Task: among 11 crystals that contain selenium, identify one whose density is 4.224 g/cm³ to within 0.100 g/cm³. The density is obtained with PBEsol calculations in Quantum ESPRESSO 7.5, one crystal at a time. Known values of mean atomic mass for the candidates:

```
candidate             mean atomic mass (u)
Be2Hg3Se4S (I-4m2)                      97
CdSnSe2 (P-4m2)                         97
BaMgTeSe (R3m)                          92
Zr2HfTiSe8 (Pmm2)                       87
Na2Se (antifluorite)                    42
MgSc2Se4 (spinel)                       61
La4Cu2AgAuSe8 (P2)                     101
La4PSe3 (Pm-3m)                        103
MgZnSeS (R3m)                           50
Hg6Te5Se (P3m1)                        160
Ca4Te3Se (Pm-3m)                        78
```

In earlier results for crystals that contain selenium, the mean atomic mass and density mostly rise together, a higher mean atomic mass going with a higher density. This shapes the choice.

First, CdSnSe2: 5.004 g/cm³. Since the value exceeds the target, we choose a lower mean atomic mass: Ca4Te3Se (78 u), which gives 4.336 g/cm³. The result is too high, so a crystal with a lower mean atomic mass comes next: MgZnSeS, with a mean atomic mass of 50 u. It gives 3.723 g/cm³. From the last two results, a straight line places the target at about 73 u in mean atomic mass. We take MgSc2Se4 (61 u) and obtain 4.191 g/cm³. That matches the target within the tolerance, and the search is complete after four runs.